Goal for ScN (rock salt): find the pressure at which its entropy at 298 K reaches 14.49 J/(K·mol of atoms), within 0.04 J/(K·mol of atoms). We calculate this with PBEsol in Quantum ESPRESSO. The available settings are limited to 0, 1.5, 3 and 6 GPa, and the answer must be sought among these.

First run at 0 GPa: 14.91 J/(K·mol of atoms). Since the first run already used an extreme setting and its value was too high, the search can only move one way. 3 GPa is next and gives 14.48 J/(K·mol of atoms). This falls within the tolerance of the target, and the search ends after two runs. Between the runs, interpolation gives about 2.93 GPa for exactly 14.49 J/(K·mol of atoms).